Selection of a crystal with a target maximum zone-centre phonon frequency without LO shift from crystals of space group I-42d

A maximum zone-centre phonon frequency without LO shift of 956.60 cm⁻¹, within 20.00 cm⁻¹, is the target of this search among 13 crystals of space group I-42d. For each candidate, the maximum zone-centre phonon frequency without LO shift is obtained from a separate PET-OMAD-S calculation in UPET 0.3.1.

Earlier calculations provide the bulk modulus for each candidate. These values are collected below.

```
candidate,bulk modulus (GPa)
ZnGeSb2,49.4
CdGeP2,71.6
CuInS2,72.5
Be2TeSe,67.7
LiGaSe2,37.4
CdSiAs2,65.2
GaAgSe2,56.8
MgSnAs2,48.8
CuPN2,218.0
LiAlS2,45.9
InCuSe2,60.2
BeSnP2,75.9
TiAlN2,194.4
```

In earlier results for crystals of space group I-42d, the maximum zone-centre phonon frequency without LO shift is mostly higher when the bulk modulus is higher. The selection of candidates is based on this.

A first calculation is made for InCuSe2, yielding 207.90 cm⁻¹.

A higher bulk modulus is sought in the next candidate because the last result lies below the target. This leads to CuPN2, with 218.0 GPa, which gives 959.27 cm⁻¹.

This is within the tolerance around the target of 956.60 cm⁻¹, so this crystal is the one sought. The search is ended after two runs.